The question here is at which strain along [1-100] under uniaxial stress the maximum zone-centre phonon frequency without LO shift of BN (P-6m2) comes within 6 cm⁻¹ of 1301 cm⁻¹. I answered it with GFN1-xTB calculations in tblite. Calculations are possible at -4.5, -3, -1.5 and 0 % only, and at no other setting.

I started at 0 %, which gives 1255 cm⁻¹. The first run was at an extreme setting and gave a value that was too low. Only settings on one side of it remain, so I continued with −1.5 %, which gives 1298 cm⁻¹. With this result the search is finished, after two runs in total.